**Dependence of the strain normal to the plane of AlCu6Ge (Pmm2) on biaxial strain in the (100) plane**

The question was at which biaxial strain in the (100) plane the strain normal to the plane of AlCu6Ge (Pmm2) comes to -1.54 %, within 0.20 %. We answered it with PBEsol calculations in the unnamed plane-wave code. No setting other than -2, -1, +1 and +2 % is accessible to the calculations.

At -1 %, the first calculation gave 0.75 %.

So far the result is too high. It is known that a crystal that is stretched in a plane usually gets thinner across it. The search therefore moves to +2 %. There the value is -1.54 %.

This meets the tolerance. In total, the search required two runs.